**Finding a crystal with a chosen transverse speed of sound among crystals that contain zirconium**

Among 9 crystals that contain zirconium, one with a transverse speed of sound of 3.0 km/s is sought. The tolerance is 0.1 km/s. Calculations run one by one with the unnamed plane-wave code and PBEsol. Earlier calculations provide the volume per atom for all candidates. The table gives them.

```
candidate    structure  volume per atom (Å³)
ZrTiN2          P4/mmm                  10.7
ZrTiN           Pmn2_1                  13.9
Zr2HfNbN4        I-4m2                  11.4
ZrTe         NiAs type                  23.2
ZrW3C4            R-3m                  10.7
ZrTi3Co4Sb4      P-43m                  16.9
Zr2HfCN2          P3m1                  12.0
ZrS2            P2_1/c                  19.9
Zr4C3O            Cmmm                  12.5
```

The choice of candidate follows a rule for crystals that contain zirconium. In earlier results, a larger volume per atom mostly came with a lower transverse speed of sound.

1. The first candidate is Zr4C3O. Its transverse speed of sound comes out as 4.9 km/s.
2. The value is too high. The search moves to a larger volume per atom. For ZrTe, with 23.2 Å³, the result is 2.9 km/s.

This result meets the target of 3.0 km/s. The search ends with this crystal.